The aim here is to find the biaxial strain in the (0001) plane at which the strain normal to the plane of WMoTe2S2 (P-6m2) reaches -0.6 %, within 0.1 %. This is done with calculations using PBE+D3(BJ) in VASP 6.6.1. Calculations can only be carried out at the following settings: -1.5, -0.75, +0.75 and +1.5 %.

The first run, at -1.5 %, gives 0.6 %.
At this stage the value is too high. Since a crystal that is stretched in a plane usually gets thinner across it, the search moved to -0.75 %, and the calculation there gave 0.3 %.
Following a straight line through the last two points, the target should be reached at about +1.50 %. At +1.5 %, the closest setting available, the result is -0.6 %.
This result is close enough to the target of -0.6 %, and the search stops after three runs.